## Picking out one of the crystals that contain nitrogen with a given Debye temperature

The task is to find, among 12 crystals that contain nitrogen, a crystal with a Debye temperature of 264.46 K, to within 20.00 K, calculating one candidate at a time with PET-OMat-S+D3(BJ) in UPET. For every candidate the mean atomic mass is already known, and here it is:

```
candidate     structure  mean atomic mass (u)
Y2ScAlN4           P2/m                  38.2
Sc2AlInN4        P4/mmm                  36.0
Sc4InN5            I4/m                  36.5
AlN         zinc blende                  20.5
Si4GeSnN8            Pm                  29.7
B2PN                 Cm                  16.7
Sn3N4            P6_3/m                  58.9
YAlIn2N4             P1                  50.2
Zr3Si3N8           R-3m                  33.6
Sc2AlIn3N6         P2/m                  45.4
Hf5GeN8              Pm                  76.9
Al4P3N             Amm2                  26.9
```

Earlier results for crystals that contain nitrogen show that a higher mean atomic mass mostly goes with a lower Debye temperature, and we use that to pick the next candidate.

The first calculation is for Sc4InN5, and the result is 749.94 K.

We're above the target, so we pick Sn3N4, whose mean atomic mass of 58.9 u is higher. That gives 256.42 K.

So the search stops here, since this crystal is the one we were after, found after two runs.